# The effective hole mass across crystals that contain sulfur and the choice of a candidate

The task is to identify, among 11 crystals that contain sulfur, a crystal whose effective hole mass equals 0.84 mₑ within 0.05 mₑ. Calculations are performed with TPSS in VASP for one candidate at a time. As a preliminary step, the crystal structures had been relaxed with PBEsol, and these structures were then used unchanged.

The table below gives, for each candidate, the band gap obtained in earlier calculations.

<table>
<tr><th>candidate</th><th>structure</th><th>band gap (eV)</th></tr>
<tr><td>Cd5Te4S</td><td>R3m</td><td>0.56</td></tr>
<tr><td>GeSO3</td><td>P2_1/m</td><td>3.36</td></tr>
<tr><td>Y3BiSeSO4</td><td>Amm2</td><td>2.14</td></tr>
<tr><td>BePbSeS</td><td>P3m1</td><td>0.46</td></tr>
<tr><td>PbS2O5</td><td>P2_1/c</td><td>3.85</td></tr>
<tr><td>K5PS4Cl2</td><td>Amm2</td><td>3.09</td></tr>
<tr><td>Mg3Hg2SeS4</td><td>R3m</td><td>0.40</td></tr>
<tr><td>Zn3CdS4</td><td>P3m1</td><td>1.83</td></tr>
<tr><td>Cd10Te8SeS</td><td>Pm</td><td>0.60</td></tr>
<tr><td>HgPbSeS</td><td>P3m1</td><td>0.49</td></tr>
<tr><td>VTl3SeS3</td><td>R3m</td><td>1.57</td></tr>
</table>

For crystals that contain sulfur, earlier results indicate that a larger band gap mostly comes with a larger effective hole mass, so the next candidate is picked accordingly.

1. The search starts with Cd5Te4S, whose effective hole mass is calculated to be 0.19 mₑ.
2. Because the last result is too low, we move to VTl3SeS3, whose band gap of 1.57 eV is larger. The calculation yields 0.82 mₑ.

The crystal therefore matches the target within the tolerance and is the one the search was looking for.